Finding the strain along [001] under uniaxial stress at which Ba2TiSnO6 (P4/mmm) reaches a target density

The question here is the strain along [001] under uniaxial stress at which the density of Ba2TiSnO6 (P4/mmm) comes to 6.49 g/cm³, within 0.01 g/cm³. It is answered by calculations with PBE in GPAW. Calculations can be done at -1.2, 0, +1.2 and +2.4 % and at no other setting.

A first calculation at 0 % yields 6.46 g/cm³.

It is known that stretching a crystal usually lowers its density. With the current value too low, the search continues at -1.2 %, which yields 6.49 g/cm³. The result lies close enough to 6.49 g/cm³, so the search stops after two runs.